The target is a maximum zone-centre phonon frequency without LO shift of 241 cm⁻¹, within 8 cm⁻¹, among 11 crystals that contain silver. Each candidate is calculated separately with optB88-vdW in SIESTA 5.4.2. For each candidate, the mean nearest-neighbour distance is known from earlier calculations:

| candidate | mean nearest-neighbour distance (Å) |
|---|---|
| CuAg (WC type) | 2.7479 |
| LiMgAgSn (F-43m) | 2.9261 |
| CuAg3Cl4 (P-43m) | 2.4538 |
| AlAg2BS4 (I-4) | 2.1643 |
| CoCuAgSn (Pmmm) | 2.6760 |
| Ag3Au (Cu3Au type) | 2.9380 |
| ZnAg (CsCl type) | 2.7450 |
| InAg3 (Cu3Au type) | 3.0029 |
| LiAg3Cl4 (P-43m) | 2.4713 |
| Ag3AuCl4 (P-43m) | 2.6127 |
| AgBiCl4 (C2/m) | 2.7518 |

In earlier results for crystals that contain silver, mean nearest-neighbour distance and maximum zone-centre phonon frequency without LO shift mostly move in opposite directions, a larger mean nearest-neighbour distance coming with lower values of maximum zone-centre phonon frequency without LO shift. The next candidate is chosen accordingly.

The first candidate is AlAg2BS4, with a maximum zone-centre phonon frequency without LO shift of 598 cm⁻¹. The value is too high, so AgBiCl4 is tried next for its larger mean nearest-neighbour distance of 2.7518 Å. It gives 241 cm⁻¹. This is the crystal that was looked for, and the search ends.